### Biaxial strain in the (0001) plane as a control on the mean nearest-neighbour distance of LiInTe2 (P3m1)

The task: find the biaxial strain in the (0001) plane at which LiInTe2 (P3m1) has a mean nearest-neighbour distance of 2.791 Å, within 0.002 Å. We calculate with PW91 in VASP. We restrict the search to 0, +0.75, +1.5 and +2.25 %, since these are the only settings at which a run is possible.

The first run, at +0.75 %, gives 2.769 Å. The last value is too low, and stretching a crystal usually moves its atoms apart. So we step to +2.25 %, where the calculation returns 2.790 Å. The result matches 2.791 Å within the tolerance, which ends the search.